Selecting among crystals that contain hafnium by volume per atom

To find a crystal among 8 crystals that contain hafnium with a volume per atom of 11.40 Å³ to within 0.06 Å³, sequential revPBE+D3(BJ) calculations were carried out in VASP.

For all candidates, the mean atomic mass was available beforehand and is listed below.

| candidate | structure | mean atomic mass (u) |
|---|---|---|
| HfB2 | P6/mmm | 66.70 |
| HfN | rock salt | 96.25 |
| HfSiO4 | I4_1/amd | 45.10 |
| HfO2 | Pca2_1 | 70.16 |
| HfO2 | P4_2/nmc | 70.16 |
| HfO2 | fluorite | 70.16 |
| HfC | rock salt | 95.25 |
| HfB | rock salt | 94.65 |

Previous results on crystals that contain hafnium showed the mean atomic mass and the volume per atom mostly rising together, those with a higher mean atomic mass having a larger volume per atom. This guided the search.

For HfC, calculated first, the volume per atom came out as 12.23 Å³.

The result exceeded the target, so a candidate with a lower mean atomic mass was calculated next. For HfB, with 94.65 u, the result was 13.70 Å³.

The value for HfB did not follow the rule of thumb and lay further from the target. The mean atomic mass alone thus did not decide the outcome, and the search proceeded. As the result was too high, HfB2 followed, with a lower mean atomic mass of 66.70 u. It gave 9.63 Å³.

To raise the result, we selected HfO2 (Pca2_1), whose mean atomic mass of 70.16 u was higher, and obtained 11.39 Å³.

This crystal was accordingly the one sought, and no further candidates were examined after four runs.